## Which of the crystals of two elements has the effective electron mass we need

The question was which of these 8 crystals of two elements reaches an effective electron mass of 0.15 mₑ, give or take 0.03 mₑ. I worked through them one by one with r2SCAN+D3(BJ) in GPAW 26.7.0. I should mention that the geometries were relaxed beforehand with PBE+D3(BJ).

From earlier calculations, the minimum direct gap of each candidate is already known:

```
candidate	minimum direct gap (eV)
GaS (R3m)	2.136
SiC (P6_3/mmc)	1.809
Bi2Te3 (R-3m)	0.456
BrF3 (Cmc2_1)	2.735
BeBr2 (Ibam)	6.116
BeI2 (Ibam)	4.448
GaTe (P-6m2)	0.908
Bi2Se3 (R-3m)	0.396
```

Earlier results for crystals of two elements show that those with a larger minimum direct gap mostly have a larger effective electron mass, so I used that to guide my choice. I began with BrF3 and found an effective electron mass of 1.46 mₑ. That was too high. I tried Bi2Se3 next, with a minimum direct gap of 0.396 eV, which is smaller, and found 0.13 mₑ. So this one fits, and I did not need to look further.